# Finding the biaxial strain in the (0001) plane that gives Ge5Se6S4 (P-3m1) the wanted mean nearest-neighbour distance

Task: find the biaxial strain in the (0001) plane at which the mean nearest-neighbour distance of Ge5Se6S4 (P-3m1) reaches 2.5472 Å, within 0.0020 Å. We answer this with rev-vdW-DF2 calculations in VASP 6.6.1. Only the settings 0, +1.2, +2.4 and +3.6 % can be used for the runs.

The search starts at 0 %, with a result of 2.5195 Å.

With +2.4 % we get 2.5467 Å. We chose this setting because the last value was too low and stretching a crystal usually moves its atoms apart. This lies within the tolerance. The search took two runs.